## Finding the biaxial strain in the (010) plane that gives Ge2SeS (Pmn2_1) a wanted band gap

For Ge2SeS (Pmn2_1), the band gap is to be brought to 0.80 eV, within 0.02 eV, by choosing the biaxial strain in the (010) plane. Calculations with rev-vdW-DF2 in VASP at different settings settle the question. Here the available settings are 0, +0.8, +1.6 and +2.4 %, and results exist for no others.

The first run, at +0.8 %, gives 0.97 eV. The value is above the target, but one run alone does not show the direction, so we try 0 % next and obtain 0.79 eV. The result agrees with 0.80 eV to within the tolerance, and no further runs are needed. By interpolation between the runs, the exact target of 0.80 eV corresponds to about +0.044 %.